To determine which of 11 crystals of space group Pmmm has a Debye temperature of 395.67 K (tolerance 20.00 K), successive LDA calculations were performed in VASP, one candidate at a time.

The mean atomic mass, which is already known for every candidate, is listed below.

| candidate | mean atomic mass (u) |
|---|---|
| HfVSi2 | 71 |
| ScAl2InN4 | 34 |
| VWSi2 | 73 |
| BaSrTiSnO6 | 49 |
| FeNi2Pt | 92 |
| YSc2AlN4 | 33 |
| Sc2AlInN4 | 36 |
| NbCoRuMo | 87 |
| TiTaSi2 | 71 |
| MgTiB4 | 19 |
| TiMoSi2 | 50 |

The selection relied on a trend seen in earlier results for crystals of space group Pmmm, in which a higher mean atomic mass usually accompanies a lower Debye temperature. ScAl2InN4 was calculated first, with a Debye temperature of 807.74 K. With the result above the target, the search moved to VWSi2, whose mean atomic mass is higher at 73 u, and obtained 455.63 K. Linear estimation from the two most recent results points to a mean atomic mass of about 80 u. Among the remaining crystals, NbCoRuMo, with 87 u, is closest and gave 400.02 K. This crystal thus satisfies the target of 395.67 K and concludes the search.